Which biaxial strain in the (10-10) plane yields an effective hole mass of 1.400 mₑ (within 0.010 mₑ) for InBO3 (R-3c)? We answer with r2SCAN calculations in VASP 6.6.1. The set of possible settings consists of -4.5, -3, -1.5 and 0 % and nothing in between.

The search begins at 0 %, which gives 1.566 mₑ. We start at the end of the available settings, and the value comes out too high. The remaining settings all lie on one side, so we take -1.5 % next and find 1.474 mₑ. The last two runs, joined by a straight line, reach the target near -2.7 %. The run at -3 %, the nearest setting, returns 1.398 mₑ. With this run the target 1.400 mₑ is met within the tolerance. The search is complete after three runs.